The aim is to identify which of 12 crystals of space group R-3m that contain tellurium has a minimum direct gap of 0.74 eV within 0.02 eV. Candidates are calculated one after another with rev-vdW-DF2 in VASP 6.6.1. Values of mean nearest-neighbour distance from earlier calculations are given for each candidate in the following table.

| candidate | mean nearest-neighbour distance (Å) |
|---|---|
| PbBi2Te4 | 3.154 |
| ZnTe | 2.670 |
| Pb4As2Te2S5 | 2.891 |
| AlTe | 2.626 |
| Pb4Bi2Te2S5 | 2.997 |
| GeBi2Te4 | 3.050 |
| Pb4Sb2Te2S5 | 2.968 |
| Bi4Te5Se | 3.100 |
| Bi2Te2S | 3.031 |
| P2Te2S | 2.660 |
| Sb2TeSe2 | 2.903 |
| PbSb2Te4 | 3.109 |

In earlier results for crystals of space group R-3m that contain tellurium, the minimum direct gap is mostly smaller when the mean nearest-neighbour distance is larger. The selection of candidates is based on this.

1. The calculation of Pb4Sb2Te2S5 is carried out first and gives 0.21 eV.
2. A smaller mean nearest-neighbour distance is sought in the next candidate because the last result lies below the target. This leads to ZnTe, with 2.670 Å, which gives 0.75 eV.

This crystal is therefore accepted as the one looked for, and the search is concluded.